Aim: find the biaxial strain in the (0001) plane at which MoN (NiAs type) has a density of 8.942 g/cm³, within 0.010 g/cm³. The runs use SevenNet-l3i5 in SevenNet 0.13.0. Worth bearing in mind that runs are limited to -0.5, 0, +0.5 and +1 %.

At 0 % the calculation returns 8.966 g/cm³. +1 % was chosen next because stretching a crystal usually lowers its density and the last value was too high. It comes out at 8.855 g/cm³.

Since the results at 0 % and +1 % bracket the target, we try +0.5 %, which lies between them, and get 8.910 g/cm³. Search ends without a match. The target of 8.942 g/cm³ falls between the results for 0 % and +0.5 %, adjacent settings, and both miss by more than the tolerance. Best available: 0 %, giving 8.966 g/cm³. Linear interpolation puts the target at roughly +0.21 %.